Which of 13 sheets that contain bismuth has an electron affinity of 4.371 eV, within 0.030 eV? We calculate the electron affinity for one candidate at a time, with PBEsol in the unnamed code. Earlier calculations give the mean nearest-neighbour distance of each candidate. The table below lists them.

```
candidate,mean nearest-neighbour distance (Å)
BiSbTe2S,2.93
BiSbS3,2.65
Bi2Sb4TeSe8,2.83
BiSbBr2O2,2.52
Bi2Sb2Te2SeS3,2.77
Bi4Sb2Te7S2,2.91
Bi3SbTe6,3.04
Bi4Sb2S9,2.71
Bi5SbTe9,3.05
Bi4Sb2Te3S6,2.78
BiSbTeS2,2.79
Pb3BiSb5Te12,3.06
BiBrO,2.60
```

We choose the next candidate with a rule from earlier results. For sheets that contain bismuth, the electron affinity is mostly smaller when the mean nearest-neighbour distance is larger. The first candidate is BiSbTe2S. Its electron affinity comes out as 4.403 eV. The result is too high. A crystal with a larger mean nearest-neighbour distance should help. We choose Bi3SbTe6, at 3.04 Å, and get 4.438 eV. Against the rule of thumb, Bi3SbTe6 takes us away from the target. The mean nearest-neighbour distance is not the only factor. The search continues. A crystal with a larger mean nearest-neighbour distance is required because the result lies above the target. Pb3BiSb5Te12, with a mean nearest-neighbour distance of 3.06 Å, is calculated next and gives 4.356 eV. The result is close enough to 4.371 eV, and the search stops here.